We want to know the strain along [0001] under uniaxial stress at which Ta3AlC2 (P6_3/mmc) has a volume per atom of 12.963 Å³, to within 0.020 Å³. The runs below were done with MACE-MPA-0 in MACE 0.3.16. Results can be looked up for the settings -3, -1.5, 0, +1.5 and +3 %, but not for any intermediate setting.

A first calculation at +1.5 % yields 13.240 Å³. At this point the result is too high. It is known that stretching a crystal usually gives it more volume. The search therefore continues with 0 %, and the value becomes 13.146 Å³. The last two runs, joined by a straight line, point to about -2.9 %. The nearest available setting is -3 %. It gives 12.973 Å³. That is close enough to the target of 12.963 Å³, and the search ends after three runs.